Sought: the strain along [100] under uniaxial stress at which Be2SeS (I-42d) has a minimum direct gap of 3.307 eV, within 0.005 eV. Calculated with r2SCAN+D3(BJ) in VASP 6.6.1. The structures used here were relaxed with r2SCAN in advance. The available settings are limited to -0.8, 0, +0.8 and +1.6 %.

First run at 0 %: 3.279 eV. Too low, with no direction known from one run. A second run at −0.8 % yields 3.308 eV. The result is within the tolerance, and the search stops. An interpolation between runs gives about −0.772 % for exactly 3.307 eV.